Memo: mean nearest-neighbour distance requirement and candidate selection among crystals of space group P6/mmm

Target: a mean nearest-neighbour distance of 3.1154 Å, within 0.0400 Å, among 12 crystals of space group P6/mmm. Each candidate is calculated in turn with PET-OMAD-S in UPET 0.3.1.

Known values of mean atomic mass for all candidates are given in the following table.

```
candidate,mean atomic mass (u)
RbIn3Se2,98.0
SrGa2Ag3,91.8
Hf3TaB8,66.9
HfB2,66.7
HfCo6Ge6,74.5
YRu3B2,69.0
Na2Tl,83.5
LaH2Cl,44.1
SrIn2,105.8
BaLaAl4,64.0
NaHg2,141.4
TaAl2,78.3
```

Within crystals of space group P6/mmm, the mean atomic mass and the mean nearest-neighbour distance have tended to rise together: those with a higher mean atomic mass mostly have a larger mean nearest-neighbour distance. This informs the choice. Run 1: HfCo6Ge6, with 2.4209 Å. Since the result falls short, SrIn2 is chosen for its higher mean atomic mass of 105.8 u. Result: 3.1092 Å. At 3.1092 Å, SrIn2 satisfies the target in two runs.